## Searching crystals that contain zinc for a target band gap

The goal is a band gap of 4.487 eV, within 0.100 eV, among 10 crystals that contain zinc. Each candidate is calculated in turn, using B3LYP in the unnamed plane-wave code. Geometries were relaxed with PBEsol before the runs reported here.

For guidance, the known mean atomic mass of every candidate is listed here.

```
candidate      structure  mean atomic mass (u)
Mg3Zn2O5          I4/mmm                 28.37
ZnS          zinc blende                 48.72
La2MnZnO6            R-3                 49.41
ZnPb3Te2Se2          R3m                137.52
ZnSnO2              P3m1                 54.02
ZnCoTe2            P-4m2                 94.88
ZnGeO2              P3m1                 42.50
Zn3HgTe3S           Pmm2                101.45
Zn3CdS4             P3m1                 54.60
Zn2Cd2SeS3          P3m1                 66.34
```

Earlier results for crystals that contain zinc show that those with a higher mean atomic mass mostly have a smaller band gap. This guides the choice of candidates. A first run on ZnSnO2 yields 1.029 eV. With the result too low, we turn to Mg3Zn2O5, which has a lower mean atomic mass (28.37 u). Result: 4.470 eV. This crystal is the one sought, so the search ends after two runs.